Calculations with PBE in GPAW 26.7.0 determine the strain along [111] under uniaxial stress at which the transverse strain of Ge (diamond) comes to −0.245 %, within 0.030 %. The choice of setting is restricted to -1.6, -0.8, +0.8 and +1.6 %.

A first run at −0.8 % yields 0.138 %. With the value too high and given that a crystal that is stretched in one direction usually shrinks across it, the next run uses +1.6 %. It gives −0.246 %.

This meets the target within the tolerance, and no further runs are needed. Between the runs, interpolation gives −0.245 % at about +1.594 %.